Search over share of Cr replaced by V for a target distance to the site's neighbours in Cr3Ge (Pm-3n)

The following runs, performed with r2SCAN+rVV10 in the unnamed plane-wave code, seek the share of Cr replaced by V that brings the distance to the site's neighbours of Cr3Ge (Pm-3n) to 2.6465 Å, with a tolerance of 0.0006 Å. Calculations are available only at the following settings: 0, 4.17, 8.33 and 16.67 %.

A first calculation at 0 % returns 2.6353 Å. At the extreme setting used first, the value was too low. This leaves only the settings on one side to be tried. The run at 8.33 % gives 2.6480 Å. Since the target falls between the values obtained at 0 % and 8.33 %, an intermediate setting, 4.17 %, is tried next. The result is 2.6466 Å. This is close enough to the target of 2.6465 Å to satisfy the tolerance. The search therefore ends, having required three runs.

The runs described above are listed below in the order in which they were carried out.

| share replaced (%) | mean distance to neighbours (Å) |
|---|---|
| 0 | 2.6353 |
| 8.33 | 2.6480 |
| 4.17 | 2.6466 |